We calculate the mean nearest-neighbour distance of 11 crystals that contain zirconium one by one with MACE-MPA-0 in MACE 0.3.16 until one lands within 0.02 Å of 2.16 Å.

We have the mean atomic mass for all candidates in advance, as listed here.

```
candidate,mean atomic mass (u)
Zr4Ti3VSi8 (Pm),49
ZrV4N5 (R-3m),37
ZrNbCo4Si4 (C2/m),53
BaCaZr2O6 (Cmmm),46
Zr2HfTiS8 (P-42m),55
Zr4AlN3 (P6_3/mmc),54
Zr3HfO8 (Pm-3m),48
ZrPtGe2 (P4/nmm),108
Zr2Cd (I4/mmm),98
ZrHf2SiS8 (Cm),61
Ba2Sr2Zr2SnPbO12 (P-4m2),58
```

The choice draws on earlier results for crystals that contain zirconium: where the mean atomic mass is higher, the mean nearest-neighbour distance is mostly larger as well. Starting with ZrNbCo4Si4, we obtain 2.34 Å. That is too high, so the next candidate has a lower mean atomic mass: ZrV4N5, at 37 u. It gives 2.08 Å. A linear estimate places the target at about 42 u in mean atomic mass, so we run BaCaZr2O6, whose mean atomic mass of 46 u is nearest. The result is 2.23 Å. The search ends without a match. The results so far and the search rule put the wanted crystal at a mean atomic mass between 37 u and 46 u, but no untried candidate falls in that range. The closest result belongs to BaCaZr2O6, at 2.23 Å.